At which pressure does the lattice parameter a of RbPbBr3 (cubic perovskite) reach 5.8108 Å, within 0.0200 Å? Calculations with PBE in CP2K are used to answer this question. Calculations are available only at the following settings: 0, 2, 4 and 6 GPa.

Starting at 0 GPa gives a value of 5.9920 Å.

It is well established that pressure usually shortens the lattice parameters. As the current result was too high, the setting 2 GPa was the sensible next choice, and it returned 5.8222 Å. The value is acceptably close to 5.8108 Å, and no further runs are required.